For ThHf2O6 (P-31m), which share of O replaced by N gives a gap between filled and empty levels of 0.65 eV within 0.03 eV? Calculations with PBEsol in the unnamed plane-wave code answer this. Runs are possible at 0, 2.78, 5.56 and 16.67 % only.

We begin at 16.67 % and get 0.54 eV.

Too low on the first run, which used an end setting. The remaining settings all lie on one side. Next: 2.78 %. Result: 0.83 eV.

Bracket: 2.78 % to 16.67 %. Next setting inside the bracket: 5.56 %. Result: 0.71 eV.

The target 0.65 eV sits between the results for 5.56 % and 16.67 %. These settings are neighbours, and no setting lies between them. Neither result is within the tolerance. Best result: 0.71 eV, from 5.56 %. Estimated crossing point on a straight line: about 9.5 %.